Search among germanium-doped crystals for a given substitution energy

A substitution energy of 0.482 eV, with a tolerance of 0.100 eV, is to be found among 14 germanium-doped crystals. Each candidate is calculated separately with r2SCAN in the unnamed plane-wave code.

For each candidate, change in volume per atom is already known from earlier calculations and is listed here:

| candidate | crystal structure | defect | change in volume (%) |
|---|---|---|---|
| SrSnO3 | Imma | Ge-doped, cell of 30 atoms | -2.737 |
| AlGa3As2P2 | Cm | Ge-doped, cell of 32 atoms | 0.831 |
| NbReSi | P-62m | Ge-doped, cell of 27 atoms | 1.388 |
| Al2In2AsP3 | Pmm2 | Ge-doped, cell of 32 atoms | 0.801 |
| Al3InN4 | P3m1 | Ge-doped, cell of 32 atoms | 0.691 |
| Al4Bi2O9 | Pbam | Ge-doped, cell of 30 atoms | -1.158 |
| TiAlCu2 | Heusler | Ge-doped, cell of 32 atoms | -0.009 |
| Pb3O4 | Pbam | Ge-doped, cell of 28 atoms | -0.109 |
| LaGaO3 | R-3c | Ge-doped, cell of 30 atoms | 1.671 |
| AlAgTe2 | I-42d | Ge-doped, cell of 40 atoms | 0.717 |
| AlAs | NiAs type | Ge-doped, cell of 72 atoms | 0.132 |
| ThAl2 | cubic Laves | Ge-doped, cell of 24 atoms | -0.278 |
| Bi3SbSe3 | P2_1/m | Ge-doped, cell of 28 atoms | 1.708 |
| BP | I-4m2 | Ge-doped, +1.5% biaxial strain in the (001) plane, cell of 32 atoms | 1.352 |

The choice was guided by a trend seen in earlier results for germanium-doped crystals: a larger change in volume per atom mostly comes with a higher substitution energy. For Ge-doped Bi3SbSe3, taken as the first candidate, 0.938 eV is obtained. This is too high, so a crystal with a smaller change in volume per atom is taken next: Ge-doped BP, with a change in volume per atom of 1.352 %. It gives 2.862 eV. With Ge-doped BP, the value moved away from the target, which the rule of thumb did not predict. Change in volume per atom therefore does not account for everything, and more candidates are tried. To bring the result down, Ge-doped Al4Bi2O9 was tried, having a smaller change in volume per atom of -1.158 %. It gives 0.543 eV. With the target of 0.482 eV matched within tolerance, the search ends at this crystal after three runs.